# Density of Sr2InPd2 (C2/c) as a function of share of Sr replaced by Ca

For Sr2InPd2 (C2/c), the aim is a density of 6.23 g/cm³ within 0.03 g/cm³, reached by varying the share of Sr replaced by Ca. The runs use PBEsol in VASP. Calculations are available only at the settings 0, 25, 50, 75 and 100 %.

The first run, at 50 %, gives 6.39 g/cm³.
The value is above the target, but one result cannot show how the setting should change. A second run at 0 % gives 6.70 g/cm³.
The last two runs, joined by a straight line, point to roughly 76 %. At 75 %, the closest setting that can be used, the result is 6.23 g/cm³.
This satisfies the tolerance, which concludes the search.

In the order in which they were performed, the runs are as follows.

| share replaced (%) | density (g/cm³) |
|---|---|
| 50 | 6.39 |
| 0 | 6.70 |
| 75 | 6.23 |